Search over strain along [11-20] under uniaxial stress for a wanted volume per atom of AlN (wurtzite)

For AlN (wurtzite), the strain along [11-20] under uniaxial stress was sought at which the volume per atom equals 10.56 Å³, within 0.01 Å³. The answer was obtained from PBEsol calculations in VASP 6.6.1. Calculations are restricted to the settings 0, +1, +2 and +3 %, and no others can be run.

At 0 %, the first run gave 10.46 Å³. So far the value is too low. The next setting, +1 %, was picked on the side indicated by the fact that stretching a crystal usually gives it more volume, and it gave 10.51 Å³.

From a straight line through the last two runs, the target is expected at about +2.0 %. The closest available setting is +2 %, and it gave 10.56 Å³. This lies within the tolerance, and the search was stopped after three runs.